The question addressed here is at which biaxial strain in the (0001) plane the density of Zn2CdSeS2 (P3m1) reaches 4.86 g/cm³, within 0.01 g/cm³, and it is answered by MACE-MPA-0+D3(BJ) calculations in MACE 0.3.16. Calculations are available only at -2.4, -1.2, 0, +1.2 and +2.4 %, so the answer can be given only in terms of these settings.

At 0 %, the initial run produces 4.81 g/cm³. The value obtained so far is too low, and since stretching a crystal usually lowers its density, the next run was placed at -2.4 %, which gave 4.96 g/cm³.

A linear estimate from the two latest runs gives about -0.8 % for the target, and the nearest available setting, -1.2 %, produces 4.88 g/cm³. At this point the search stops without success. The results for -1.2 % and 0 % enclose the target of 4.86 g/cm³, yet these neighbouring settings both miss the tolerance. Of the two, -1.2 % comes closest with 4.88 g/cm³, and a linear estimate between them puts the target at approximately -0.9 %.